Searching among crystals that contain manganese for a given density

Our task is to find, among 14 crystals that contain manganese, a crystal whose density is 4.7 g/cm³, within 0.3 g/cm³. Each candidate is calculated in turn with r2SCAN, using VASP 6.6.1.

Each candidate's mean atomic mass is already available. The table below collects these values.

\begin{tabular}{lr}
\hline
candidate & mean atomic mass (u) \\
\hline
MnSO4 (Cmcm) & 25 \\
NaVMnF6 (P4\_2nm) & 27 \\
MnCoPt6 (P4/mmm) & 161 \\
MnNiRhSi (F-43m) & 61 \\
MnPtGe (P4\_2/mmc) & 108 \\
V3MnAl2B4 (Cm) & 30 \\
MnCrTe2 (P4/mmm) & 91 \\
MnGaTe2I (P2/m) & 101 \\
Mn2CoNi (P4/mmm) & 57 \\
Li7Mn4RhO12 (C2) & 23 \\
Y3MnO6 (P-62m) & 42 \\
Mn2Cd4Se3S3 (P3m1) & 74 \\
Mn2AlCo (F-43m) & 49 \\
V2MnGa2Ni3 (Pn-3m) & 59 \\
\hline
\end{tabular}

Among crystals that contain manganese, a higher mean atomic mass has mostly gone together with a higher density in earlier results, and this guides our choice. The first candidate is MnCrTe2, and its density comes out as 6.2 g/cm³. The result is above the target. We therefore try Mn2Cd4Se3S3, with a lower mean atomic mass of 74 u, and obtain 4.7 g/cm³. This crystal meets the requirement, which completes the search.